The search covers 15 crystals of two elements, with the goal of a longitudinal speed of sound of 5.64 km/s to within 0.20 km/s. Candidates are calculated one by one with PBEsol as implemented in the unnamed plane-wave code.

Earlier calculations give the mean nearest-neighbour distance of each candidate, as listed in the following table.

```
candidate	structure	mean nearest-neighbour distance (Å)
AuPt	WC type	2.783
ZrMn2	cubic Laves	2.590
Si5Ge3	Pmm2	2.375
PdRu	P4/mmm	2.671
Y2O3	R-3c	2.224
Si11Ge	P3m1	2.355
Cr5W2	C2/m	2.488
CdP4	P2_1/c	2.270
BaS	rock salt	3.166
Rh5Mo	P-62m	2.663
NbW3	P4/mmm	2.753
SrPd5	P6/mmm	2.743
TiB	I4_1/amd	2.089
Si2Sn	Cm	2.431
MgCu2	P6/mmm	2.524
```

In earlier results for crystals of two elements, those with a larger mean nearest-neighbour distance mostly had a lower longitudinal speed of sound. The search relies on this trend when choosing candidates.

The first candidate is Y2O3, whose longitudinal speed of sound comes out as 6.66 km/s.

Since the result is above the target, a crystal with a larger mean nearest-neighbour distance is chosen next. This is Si5Ge3, whose mean nearest-neighbour distance is 2.375 Å, and its result is 6.74 km/s.

Here the rule of thumb fails: Si5Ge3 moves the result away from the target. The mean nearest-neighbour distance alone cannot predict the outcome, so the search proceeds. Because the last result is too high, the search moves to a crystal with a larger mean nearest-neighbour distance, namely ZrMn2 (2.590 Å). The result is 5.74 km/s.

This crystal meets the target of 5.64 km/s within the tolerance, and the search ends after three runs.